# Finding the share of Si replaced by Pb that gives Si3GeSn2 (P3m1) a target mean nearest-neighbour distance

At which share of Si replaced by Pb does the mean nearest-neighbour distance of Si3GeSn2 (P3m1) come to 2.7343 Å, within 0.0200 Å? To answer this, PET-OMat-S calculations are run in UPET at several settings. Runs are available only at the following settings: 0, 33.3, 66.7 and 100 %.

A first run is made at 100 %. It gives 2.8422 Å. Because the first run was made at an extreme setting and came out too high, every remaining choice lies on one side of it. The workflow therefore moves to 33.3 %, and this run returns 2.6699 Å. The last two results define a straight line that reaches the target at about 58 %. Since the closest setting available is 66.7 %, the next run uses it and gives 2.7406 Å. This value matches 2.7343 Å within the tolerance, which ends the search.